The task is to locate the thickness of a film with (11-20) faces at which ZnCdSeS (R3m) reaches a band gap of 1.82 eV, with a tolerance of 0.02 eV. Calculations were done with PBEsol in GPAW 26.7.0. Only the following settings can be checked: 6, 8, 10 and 12 Å.

At 12 Å, the starting point, the result is 1.43 eV. The first run used the setting at one end of the range, and its value came out too low. Only settings on one side remain, so 10 Å is next. It gives 1.56 eV. The trend is right but the step was too small, so 6 Å was tried next, giving 1.82 eV. Since this is within tolerance, the search ends after three runs.